Calculations with MACE-MPA-0 in MACE 0.3.16 are used to answer one question: at which thickness of a film with (11-20) faces does Be3CdTe2S2 (R3m) reach a mean nearest-neighbour distance of 2.257 Å, within 0.003 Å? Runs can only be made at 3.9, 5.9, 7.8 and 9.8 Å.

At 5.9 Å, the starting point, the value comes out as 2.247 Å. Too low. Since one run gives no direction, the next run is at 9.8 Å, and it yields 2.266 Å. Since the target falls between the values at 5.9 Å and 9.8 Å, we try 7.8 Å, a setting in between. The result is 2.256 Å. We are now within the tolerance, and the search is complete.